We sought the thickness of a film with (001) faces at which the mean nearest-neighbour distance of KCl (rock salt) reached 3.1026 Å to within 0.0004 Å, using PBEsol calculations in Quantum ESPRESSO. Only the settings 6.2, 9.4, 12.5 and 15.6 Å were accessible to the calculations.

Starting at 9.4 Å, we obtained 3.0998 Å. As the value was too low and the direction unclear, we made a second run at 15.6 Å. The result was 3.1027 Å. The value was within the tolerance, which ended the search.